For NbVC2 (P-6m2), a volume per atom of 9.570 Å³ is wanted, within 0.020 Å³. The biaxial strain in the (0001) plane that gives it is found from PBEsol calculations in GPAW. Calculations can be carried out at -3, -2, -1 and 0 %, and at no other settings.

A first run at 0 % gives 9.874 Å³. -1 % is chosen next. The reason is that the current value is too high and stretching a crystal usually gives it more volume. The run at -1 % gives 9.773 Å³. From a linear estimate, the target is expected near -3.0 %. So -3 % is used, as the closest setting. The result is 9.568 Å³. The tolerance is met, so no further runs are needed.